Sought: the biaxial strain in the (001) plane that gives MgZnO2 (P-4m2) a density of 4.300 g/cm³, within 0.001 g/cm³. All runs were made with SCAN in VASP. No settings other than -2, -1, 0, +1 and +2 % were considered in the calculations.

The first run, at 0 %, gives 4.303 g/cm³. The next run used +2 %, which gave 4.278 g/cm³. This setting was chosen on the side indicated by physics, since stretching a crystal usually lowers its density and the preceding value was too high. With the target between the values at 0 % and +2 %, +1 % is chosen next, giving 4.300 g/cm³. This value lies within the tolerance, so the search was concluded after three runs.